### A search among crystals that contain phosphorus for a wanted value of band gap

Among 11 crystals that contain phosphorus, I looked for one with a band gap of 0.53 eV (within 0.04 eV), calculating candidates one by one with WC in Elk 10.4.9. The crystal structures had been relaxed with r2SCAN before these calculations.

Below, the candidates are listed with their mean atomic mass, known in advance.

| candidate | mean atomic mass (u) |
|---|---|
| TaWMo2P4 (Pmm2) | 85.07 |
| CaCuP (P-62m) | 44.87 |
| GaIn2As2P (I-4m2) | 80.03 |
| AlGa3P4 (P-43m) | 45.01 |
| InP (wurtzite) | 72.90 |
| AlInAsP (P3m1) | 61.92 |
| In4SbAsP2 (P-42m) | 89.74 |
| Li3P (P6_3/mmc) | 12.95 |
| TaP (I4_1md) | 105.96 |
| BP (wurtzite) | 20.89 |
| SrPbPBr (Pmm2) | 101.42 |

For crystals that contain phosphorus, previous results indicate that the mean atomic mass and the band gap tend to move in opposite directions: where the mean atomic mass is higher, the band gap is mostly smaller. This informs the order of candidates.

1. The first candidate is In4SbAsP2, with a calculated band gap of 0.00 eV.
2. The value is too low. Moving to a lower mean atomic mass, the next candidate was AlInAsP, with 61.92 u, and it gave 1.09 eV.
3. Draw a straight line through the last two points. It reaches the target at a mean atomic mass of roughly 76.21 u. InP, at 72.90 u, is the closest match left. It gives 0.51 eV.

With this result, the crystal sought has been found, after three runs.